## Selecting a crystal by Fermi velocity from crystals of the NiAs type

Which of 12 crystals of the NiAs type comes to a Fermi velocity of 6.355 ×10⁵ m/s, within 0.100 ×10⁵ m/s? Calculations with PBE in VASP, made one candidate at a time, answer this. The crystal structures were relaxed beforehand with a different method, PBEsol. Below, each candidate is listed with its mean atomic mass, which is already known.

```
candidate	mean atomic mass (u)
CrAs	63.5
MnAs	64.9
ZrN	52.6
NbC	52.5
MoAs	85.4
FeAs	65.4
TiS	40.0
NbCu	78.2
MnTe	91.3
AuSn	157.8
VP	41.0
NiBi	133.8
```

Earlier results for crystals of the NiAs type show that those with a higher mean atomic mass mostly have a higher Fermi velocity, and I used this to guide the choice. A first calculation for MoAs gave 5.191 ×10⁵ m/s. With the result too low, a higher mean atomic mass was called for, and MnTe (91.3 u) came next, giving 3.229 ×10⁵ m/s. The result for MnTe moved away from the target, against the rule of thumb, so the mean atomic mass is not all that counts. As the result was below the target, the next candidate needed a higher mean atomic mass. NiBi, with 133.8 u, gave 6.330 ×10⁵ m/s. That places the crystal within the tolerance, and the search among the candidates ended there.